Finding the share of Ti replaced by Hf that gives Ti3VO8 (Cm) the mean nearest-neighbour distance I want

The aim is to locate the share of Ti replaced by Hf for which the mean nearest-neighbour distance of Ti3VO8 (Cm) comes to 1.89 Å within 0.01 Å, using r2SCAN in VASP. The calculations can only be done at 0, 33.3, 66.7 and 100 %, not at values in between.

The search begins at 33.3 %, which gives 1.86 Å. That is lower than wanted. To find out in which direction to move, a second run was done at 66.7 %, with the result 1.89 Å. That is within the tolerance of the target, so the search stops here.